## Target mean nearest-neighbour distance: a search across crystals that contain indium

Among 10 crystals that contain indium, I searched for one whose mean nearest-neighbour distance equals 2.1090 Å to within 0.0400 Å, using rev-vdW-DF2 calculations in VASP, one candidate at a time. The table below gives the known mean atomic mass for every candidate.

| candidate | structure | mean atomic mass (u) |
|---|---|---|
| Ga3In2BN6 | P-6 | 44 |
| Sc6In2O | Fm-3m | 57 |
| InSb3Te6 | Cm | 125 |
| Zn2In2S5 | R3m | 58 |
| In3Se4 | C2/m | 94 |
| In2Ge2O5 | P-3m1 | 51 |
| InP2N3 | P6/mmm | 36 |
| InAuO | Pma2 | 109 |
| GaIn5N6 | P31m | 61 |
| GaInN2 | Pmmn | 53 |

Among crystals that contain indium, a higher mean atomic mass has mostly gone with a larger mean nearest-neighbour distance in earlier results, and I chose candidates accordingly.

Starting with In3Se4, I obtain 2.7519 Å. Since the result exceeds the target, the next candidate has a lower mean atomic mass. I took Ga3In2BN6 (44 u) and obtained 1.7584 Å. Linearly, the last two results suggest a mean atomic mass of roughly 62 u. The nearest remaining candidate, GaIn5N6 (61 u), gives 2.0815 Å. This meets the target: GaIn5N6 has 2.0815 Å, and I stopped after three runs.